**Finding the thickness of a film with (110) faces at which MgSe (zinc blende) reaches a target minimum direct gap**

This search varies the thickness of a film with (110) faces for MgSe (zinc blende) until its minimum direct gap comes within 0.020 eV of 3.103 eV. Each run uses PBEsol in VASP 6.6.1. Runs are possible only at 4.2, 8.4, 12.6 and 16.8 Å.

Starting at 8.4 Å, the calculation returns 2.792 eV. The value lies below the target, and a single point gives no direction. We therefore try 12.6 Å and get 2.699 eV. The change goes the wrong way. On the other side, at 4.2 Å, the value is 3.115 eV. With this result inside the tolerance, the search ends. It takes three runs in all.